Searching among crystals of space group Amm2 that contain oxygen for a prescribed density

Among 10 crystals of space group Amm2 that contain oxygen, the aim is a density of 6.398 g/cm³ (tolerance 0.060 g/cm³). Candidates are calculated one by one using PET-OMat-S in UPET.

The mean atomic mass of each candidate is already known and listed below.

| candidate | mean atomic mass (u) |
|---|---|
| BaSrTi2O6 | 42 |
| Ba2NbFeO6 | 52 |
| RuWO5 | 52 |
| Ba2ZrTiO6 | 51 |
| ReSnO5 | 55 |
| Ba4ZrHfTi2O12 | 55 |
| Hf3WO8 | 71 |
| Li12Ga4SO11 | 20 |
| VPb2SbO6 | 68 |
| KNaTa2O6 | 52 |

Prior data on crystals of space group Amm2 that contain oxygen link a higher mean atomic mass with a higher density in most cases. This relation directs the search.

For Ba2ZrTiO6, the first candidate, the density comes out as 5.842 g/cm³. The result falls short of the target. We turn to ReSnO5, whose mean atomic mass is higher at 55 u, and obtain 6.376 g/cm³. This crystal meets the target of 6.398 g/cm³ within the tolerance, so the search stops here.